Looking for the right defect formation energy among point defects in crystals that contain oxygen

Out of 9 point defects in crystals that contain oxygen, which one has a defect formation energy of 5.2 eV, within 0.4 eV? We calculate defect formation energy one candidate at a time with PET-OMat-S in UPET 0.3.1.

Let's start from what we have: the outward shift of the neighbours of every candidate, known from earlier calculations.

```
candidate,crystal structure,defect,mean outward shift of neighbours (Å)
Mg2PbS3O12,P6_3/m,"Mg vacancy, cell of 35 atoms",0.5
ScGaO3,R32,"Sc vacancy, cell of 39 atoms",0.2
Ga2CdO4,spinel,"Cd vacancy, cell of 27 atoms",0.1
Li2TaNbO6,R-3,"Ta-on-Nb antisite, cell of 40 atoms",0.0
BaCaGe2O6,P4/mmm,"Ba vacancy, cell of 39 atoms",0.1
Na2Cu2TeO6,C2/m,"Cu vacancy, cell of 32 atoms",0.2
ScCuTeO,Pmm2,"Sc vacancy, cell of 31 atoms",0.2
LiInSnO4,Pmc2_1,"In vacancy, cell of 27 atoms",0.2
Ba2TiO4,I4/mmm,"Ti vacancy, cell of 34 atoms",0.3
```

In point defects in crystals that contain oxygen, the trend from earlier results is that the defect formation energy is mostly higher where the outward shift of the neighbours is larger. We'll let that guide the choice.

1. Our first calculation is for the Ta-on-Nb antisite in Li2TaNbO6, and it gives -1.2 eV.
2. Since the result is below the target, we pick the Sc vacancy in ScGaO3 with its larger outward shift of the neighbours of 0.2 Å. That gives 12.2 eV.
3. The value being too high, the search turns to the Cd vacancy in Ga2CdO4, which has a smaller outward shift of the neighbours (0.1 Å). Its calculated value is 5.1 eV.

That's within the tolerance of the target, so we have found our crystal.